This report tracks a search: we vary the strain along [111] under uniaxial stress for BP (zinc blende) until its maximum zone-centre phonon frequency without LO shift reaches 816.92 cm⁻¹ within 0.70 cm⁻¹, calculating with r2SCAN in the unnamed plane-wave code. We restrict the search to -1.5, 0, +1.5 and +3 %, since the setup allows runs at these settings only.

We begin with a run at 0 %, which gives 818.25 cm⁻¹.

We are above the target, but one result cannot show the direction. A second run at +3 % gives 810.82 cm⁻¹.

With the target bracketed by 0 % and +3 %, we choose +1.5 % next and obtain 814.58 cm⁻¹.

No setting meets the tolerance. The neighbouring settings 0 % and +1.5 % bracket 816.92 cm⁻¹, and 0 % comes closest with 818.25 cm⁻¹. Interpolating linearly between them puts the target at about +0.5 %.

The next table summarizes all runs described above, in the order in which we carried them out.

| strain (%) | max. phonon at Γ, no LO shift (cm⁻¹) |
|---|---|
| 0 | 818.25 |
| 3 | 810.82 |
| 1.5 | 814.58 |